Which strain along [0001] under uniaxial stress gives Al2GaAs2P (P3m1) a minimum direct gap of 2.074 eV, to a tolerance of 0.005 eV? Runs with HSE06@PBE in GPAW settle the question. Before these calculations, the structures were relaxed with PBE. The available runs are limited to the settings -1.5, -0.75, 0, +0.75 and +1.5 %.

The search begins at 0 %, which gives 2.036 eV.

With the value too low and only one run available, the direction is unknown, and a second run at -1.5 % returns 2.072 eV. This falls within the tolerance of the target, so the search ends.